At which biaxial strain in the (0001) plane does the maximum zone-centre phonon frequency without LO shift of K2BrCl (R-3m) reach 154.6 cm⁻¹, within 0.5 cm⁻¹? PBEsol calculations in VASP are used to find out. Runs are available only at -3, -2, -1 and 0 %.

Run 1 at 0 %: 148.2 cm⁻¹. The first result, obtained at the outermost setting, is under the target. All remaining settings therefore lie in one direction, and the next run, with −2 %, gives 154.7 cm⁻¹. This is within the tolerance, and the search ends.